We searched for the biaxial strain in the (001) plane that brought the band gap of ZnS (zinc blende) to 1.92 eV, within 0.02 eV, using PBE+D3 calculations performed with CP2K 2026.2. The grid of settings comprised -1.5, 0, +1.5 and +3 % only.

The initial setting was 0 %, giving 2.09 eV. As the first result lay above the target and its dependence on the setting was not yet known, the next run was made at +3 %. This gave 1.85 eV. From the last two points, a linear estimate put the target at roughly +2.1 %. The closest setting, +1.5 %, was used next and gave 1.97 eV. Although the target of 1.92 eV fell between the results of the adjacent settings +1.5 % and +3 %, neither was within the tolerance. The nearest result was 1.97 eV, obtained with +1.5 %. Interpolating linearly gave an estimate of about +2.1 % for the target.